Calculations with GLLB-SC in GPAW are used to find the strain along [001] under uniaxial stress at which the minimum direct gap of LiGaO2 (P4/mmm) equals 2.761 eV within 0.030 eV. Before these calculations, all structures had been relaxed with PBE. Runs are restricted to -3, -2, -1 and 0 %, and the search is confined to these settings.

At 0 %, the first calculation gives 2.567 eV. The opening run, at the extreme setting, gave a value below the target. That leaves settings on a single side, and -2 % came next, with a result of 2.922 eV. Drawing a straight line through the last two results puts the target near -1.1 %. The run at -1 %, the nearest setting, gives 2.747 eV. At -1 %, the value of 2.747 eV meets the target of 2.761 eV, after three runs in all.

For reference, the runs described so far are listed below in the order of their execution.

| strain (%) | minimum direct gap (eV) |
|---|---|
| 0 | 2.567 |
| -2 | 2.922 |
| -1 | 2.747 |